**The pressure at which Cs2SnI5Cl (I4mm) attains a chosen lattice parameter c**

Using UPET with PET-OMat-S, we looked for the pressure at which Cs2SnI5Cl (I4mm) attains a lattice parameter c of 11.6351 Å, accepting results within 0.0900 Å. Runs are available at 0, 1, 2 and 4 GPa and at no other settings.

Our first calculation was done at 0 GPa. It yields 11.8810 Å.

The value so far is too high. Since pressure usually shortens the lattice parameters, the next run moved to 1 GPa, which gave 11.4273 Å.

None of the settings gives a result within the tolerance. The target, 11.6351 Å, falls between the results for 0 GPa and 1 GPa, which sit next to each other in the list. Of these, 1 GPa comes closer, with 11.4273 Å, while a straight-line estimate between the two gives about 0.5 GPa.